Target: a density of 5.97 g/cm³ for SnO (Pmn2_1), give or take 0.01 g/cm³. The setting to find is the biaxial strain in the (010) plane. Calculations are done with rVV10 in VASP. The available settings are -3, -2, -1 and 0 %. There are no runs at any other setting.

Starting point: 0 %, which gives 5.71 g/cm³. Current value: too low. The physics says that stretching a crystal usually lowers its density, so the next setting is -1 %, and it yields 5.79 g/cm³. On a straight line through the last two results, the target sits at about -3.2 %. At -3 %, the nearest setting, we get 5.97 g/cm³. Inside the tolerance. The search finishes after three runs.